At which strain along [0001] under uniaxial stress does the minimum direct gap of ZrTiPb2O6 (R3m) reach 2.554 eV, within 0.009 eV? AM05 calculations in SIESTA answer this. Relaxation of the structures had been done earlier, with PBEsol. No setting other than -3, -2, -1 and 0 % can be run.

The first run, at -2 %, gives 2.624 eV.

Too high. With a single point the direction is unknown, so we try -3 %, which gives 2.558 eV.

The target is met at -3 %, with 2.558 eV, after two runs in total.